Target: a band gap of 0.830 eV, within 0.200 eV, among 13 crystals that contain oxygen. Each candidate is calculated in turn with LDA in SIESTA. The geometries used here come from an earlier relaxation with r2SCAN.

The mean atomic mass of each candidate is already known and is listed below.

```
candidate           mean atomic mass (u)
Mg6ZnO7 (I4/mmm)                    23.1
NbO2 (I4_1/amd)                     41.6
ZrHf3C3O (Pmmm)                     84.8
BaSrSb2O6 (Cm)                      56.4
HfNb3O8 (R-3m)                      48.8
Li3PdOs3O8 (R-3m)                   55.1
Ca2Co2O5 (Pbam)                     30.9
ZnSnO3 (R-3)                        46.4
ZrSi2O6 (C222)                      27.0
SnO2 (I4/mmm)                       50.2
BaCaSn2O6 (P4/mmm)                  51.1
B2O3 (P3_121)                       13.9
SrTiAl2O6 (P4/mmm)                  28.5
```

Earlier results for crystals that contain oxygen show that those with a higher mean atomic mass mostly have a smaller band gap. This was used to guide the choice.

The search starts with ZrSi2O6, for which a band gap of 4.964 eV is obtained. To bring the result down, BaSrSb2O6 is calculated next, with a higher mean atomic mass of 56.4 u. It gives 0.804 eV. The crystal sought has been found.